# Search over pressure for a target lattice parameter c of LiNiO2 (R-3m)

Target: a lattice parameter c of 13.80 Å (within 0.02 Å) for LiNiO2 (R-3m). The pressure is varied and each setting is calculated with PBEsol in VASP 6.6.1. Calculations are available only at 0, 2, 4 and 8 GPa.

The search begins at 0 GPa with a result of 13.99 Å. The current result is too high, and pressure usually shortens the lattice parameters. The search therefore moves to 4 GPa. This gives 13.80 Å. This satisfies the tolerance. No more settings are tried.